For HfTi2VO8 (Cm) I look for the biaxial strain in the (001) plane that brings the strain normal to the plane to -1.06 % within 0.20 %. The runs are SevenNet-0+D3(BJ) calculations done in SevenNet. I can only run calculations at the following settings: -3, -1.5, +1.5 and +3 %.

Beginning with -3 %, I get 2.89 %. With the value too high at this point, I use the fact that a crystal that is stretched in a plane usually gets thinner across it. Accordingly I run +1.5 % next, which gives -1.10 %. This is within the tolerance, so I stop here. If I interpolate between the runs, exactly -1.06 % falls at roughly +1.45 %.